### Searching crystals that contain nickel for a given density of states near the Fermi level

We search 10 crystals that contain nickel for a density of states near the Fermi level of 0.38 states/eV per atom, within 0.04 states/eV per atom. The calculations use PBE+D2 in Quantum ESPRESSO. One candidate is done at a time. The geometries come from an earlier relaxation with PBE. The mean atomic mass of each candidate is already known:

| candidate | structure | mean atomic mass (u) |
|---|---|---|
| Co3Ni3Pd2 | Pm | 70.71 |
| MnNi2Sb | Heusler | 73.52 |
| Al2NiCu | P4/mmm | 44.05 |
| CoNiSi4 | P4/mmm | 38.33 |
| CoNiPdRu | Pmmm | 81.28 |
| ZnNi | P4/mmm | 62.04 |
| AlCoNi | P3m1 | 48.20 |
| Ni6Si2B | P-62m | 46.57 |
| FeCoNiPd | Pmmm | 69.97 |
| Fe3Ni5 | Pmm2 | 57.62 |

Earlier results for crystals that contain nickel show a trend. Those with a higher mean atomic mass mostly have a higher density of states near the Fermi level. This guides the choice.

The first candidate is ZnNi. Its density of states near the Fermi level comes out at 0.31 states/eV per atom. The last result is too low. So a crystal with a higher mean atomic mass is next: Co3Ni3Pd2, with 70.71 u. It gives 1.25 states/eV per atom. The result is above the target. So the next pick is FeCoNiPd, with a lower mean atomic mass of 69.97 u. It gives 0.78 states/eV per atom. Summary of the search. Expected range of the mean atomic mass: 62.04 u to 69.97 u. Untried candidates in that range: none. Closest result: ZnNi, with 0.31 states/eV per atom. The search ends without finding the wanted crystal.